For CsSnBr3 (Pnma), we search for the share of Br replaced by Cl that gives a density of 3.95 g/cm³ within 0.04 g/cm³, calculating each setting with rev-vdW-DF2 in CP2K. Keep in mind that calculations are available only at 0, 16.7, 58.3, 91.7 and 100 %, so the answer has to be one of these settings.

Starting at 100 %, we find 3.64 g/cm³. A value that is too low at an extreme setting leaves only one direction open. Accordingly, 58.3 % was examined next, and it gave 3.95 g/cm³. This meets the target of 3.95 g/cm³ within the tolerance, so no further runs are needed.